Search over biaxial strain in the (001) plane for a target minimum direct gap of W2MoO9 (Cmmm)

Calculations with HSE06@PBE in GPAW are used to find the biaxial strain in the (001) plane at which the minimum direct gap of W2MoO9 (Cmmm) comes to 2.646 eV, within 0.007 eV. The structures used here had been relaxed beforehand with r2SCAN. Only the settings -2.25, -1.5, -0.75 and 0 % are available for the runs.

A first run was made at 0 %, giving 2.600 eV. Since the first run, at an extreme setting, gave a value that was too low, the settings on one side only are left. The next run is made with -1.5 %, giving 2.696 eV. A linear estimate from the last two runs places the target near -0.72 %. The closest available setting is -0.75 %, where 2.650 eV was obtained. The value is accepted, since it falls within the tolerance of the target. The search ends after three runs.